We looked among 9 point defects in crystals that contain phosphorus for one whose maximum gap near the Fermi level came to 1.326 eV, within 0.050 eV, calculating one candidate after another with PBE+D3(BJ) in CP2K.

For each candidate, the distance to the site's neighbours was known from previous calculations. These values are collected in the following table.

```
candidate    crystal structure                                          defect  mean distance to neighbours (Å)
In4AsP3                   Amm2                       S-doped, cell of 32 atoms                             2.63
GaIn2AsP2                 P3m1                      Zn-doped, cell of 24 atoms                             2.45
Ga2In3As2P3                 Cm                       S-doped, cell of 30 atoms                             2.59
AlInP2                     R3m                                        14.3% Sn                             2.65
AlInAsP                   Pmm2  25% S, −1.5% biaxial strain in the (001) plane                             2.54
Al4AsP3                    R3m                       S-doped, cell of 32 atoms                             2.43
Al3AsP2                   C222                                        12.5% Se                             2.52
Al2SbP                   P-4m2                      Te-doped, cell of 32 atoms                             2.71
AlGaInP3                  P3m1                      Cd-doped, cell of 36 atoms                             2.55
```

The choice of candidates drew on a pattern seen earlier in point defects in crystals that contain phosphorus: where the distance to the site's neighbours was larger, the maximum gap near the Fermi level was mostly smaller. The search began with S-doped Ga2In3As2P3, which gave 0.228 eV. That was too low, so the next candidate had a smaller distance to the site's neighbours: S-doped Al4AsP3, with 2.43 Å. It gave 1.433 eV. A linear estimate from the last two results pointed to a distance to the site's neighbours of roughly 2.44 Å. The closest candidate left was Zn-doped GaIn2AsP2 (2.45 Å), which gave 0.419 eV. The search ended without a match. Judging by the results so far and the rule that had guided the search, the crystal we wanted should have had a distance to the site's neighbours between 2.43 Å and 2.45 Å, yet none of the untried candidates fell in that range. The closest result, after three runs, was that of S-doped Al4AsP3, at 1.433 eV.